Finding the biaxial strain in the (0001) plane that gives Pd2TeSe (P-6m2) a chosen volume per atom

Goal: a volume per atom of 20.148 Å³ for Pd2TeSe (P-6m2), within 0.030 Å³, by choosing the biaxial strain in the (0001) plane. Method: PET-MAD-S 1.6, run in UPET. Runs are available only at -2, -1, 0, +1 and +2 %.

First run: at +2 %, the result is 20.608 Å³. So far the value is too high. We know that stretching a crystal usually gives it more volume. The search therefore moves to 0 %. The result is 20.281 Å³.

A linear estimate from the last two runs points to about -0.8 %. The closest setting we can use is -1 %. The result there is 20.162 Å³. This falls within the tolerance. No further runs are needed.